Among 10 crystals of space group Cm that contain arsenic, we are looking for one whose formation energy is -0.28 eV/atom, to within 0.01 eV/atom. Each candidate is calculated in turn with r2SCAN in GPAW. Here are the values of volume per atom for the candidates, known from earlier calculations.

```
candidate,volume per atom (Å³)
Al2InBi2As,30.5
Ta3Nb3AsP5,16.1
Ga4Sb3As,27.2
AlGa4SbAs4,24.0
Al2Ga6As7P,22.6
Al5Ga3As8,22.9
Al5InAs3P3,22.5
AlGaIn8As10,27.2
Al3In2SbAs4,26.1
In6Sb5As,33.8
```

We can use what earlier results tell us about crystals of space group Cm that contain arsenic. In these, the ones with a larger volume per atom mostly also have a higher formation energy, and this steers the search.

1. The first candidate is In6Sb5As, and its formation energy comes out at -0.26 eV/atom.
2. Too high. The next candidate should have a smaller volume per atom, so we pick Al2InBi2As, with 30.5 Å³, and get -0.17 eV/atom.
3. The result for Al2InBi2As moved away from the target, against the rule of thumb, so volume per atom is not all that matters. The search goes on. We are too high, which points to a crystal with a smaller volume per atom. With 27.2 Å³, Ga4Sb3As fits, and it gives -0.28 eV/atom.

This is the crystal we were looking for.